This brief records a search for the biaxial strain in the (010) plane that brings the volume per atom of Al3Ga2InN6 (Cm) to 12.27 Å³, to within 0.04 Å³, using PBE as implemented in VASP. The admissible settings are limited to -2.4, -1.2, 0, +1.2 and +2.4 %.

The first run, at 0 %, gives 11.84 Å³. At this stage the result is too low. It is known that stretching a crystal usually gives it more volume. The search therefore moves to +1.2 %, where the value is 12.04 Å³. A linear estimate from the last two results places the target near +2.6 %. At +2.4 %, the closest setting available, the value is 12.25 Å³. This meets the target within the tolerance. The search concludes after three runs.